Among 10 crystals that contain gallium, which one has a minimum direct gap of 1.334 eV, within 0.080 eV? To answer this, we calculate the minimum direct gap with PBE+D2 in Quantum ESPRESSO 7.5, one candidate after another. Each structure had first been relaxed with a different method, PBEsol.

Below, the candidates appear with their known mean atomic mass.

| candidate | mean atomic mass (u) |
|---|---|
| GaAlN2 (P3m1) | 31.18 |
| Al3GaO6 (R3) | 24.67 |
| Al2GaInO6 (P-3m1) | 33.45 |
| Ga3AsP2 (Imm2) | 57.67 |
| Al4GaAs5 (Imm2) | 55.23 |
| GaAlN2 (R3m) | 31.18 |
| AlGa2As2P (I-4m2) | 57.87 |
| Al2GaInS6 (P-3m1) | 43.09 |
| Al2GaIn3N6 (Cm) | 46.02 |
| AlGa2PN2 (I-4m2) | 37.57 |

The choice is guided by a trend. For crystals that contain gallium, those with a higher mean atomic mass mostly show a smaller minimum direct gap.

1. The starting candidate is Al3GaO6. The value obtained is 4.960 eV.
2. The value is too high. A higher mean atomic mass is called for, so Ga3AsP2 comes next (57.67 u). The result is 1.366 eV.

This is the crystal we were looking for.